Problem: which of 10 crystals that contain vanadium has a shear modulus of 100.7 GPa, within 3.0 GPa? The shear modulus is calculated with PET-MAD-S 1.6 in UPET, one candidate at a time. Previous calculations provide the formation energy of all candidates. They are collected in the following table.

```
candidate        formation energy (eV/atom)
TiVSi4 (C2/m)                         -0.43
VPdPt (Pmmn)                          -0.45
TiV2C3 (Immm)                         -0.74
TiV2Si6 (C222)                        -0.47
TiVW2C2 (Pm)                          -0.45
V4C3 (Cmmm)                           -0.66
V6CN5 (P2/m)                          -1.10
VW2Si3Ge3 (Cm)                        -0.12
TiVWN3 (Amm2)                         -1.22
Ti2VC3 (I4/mmm)                       -0.89
```

Within crystals that contain vanadium, earlier results show that candidates with a higher formation energy mostly have a lower shear modulus. The next candidate is chosen accordingly.

V4C3 is calculated first and gives 151.1 GPa.

The last result is too high, so the next candidate has a higher formation energy: TiVSi4, with -0.43 eV/atom. It gives 99.0 GPa.

The tolerance is met, and the search ends with this crystal.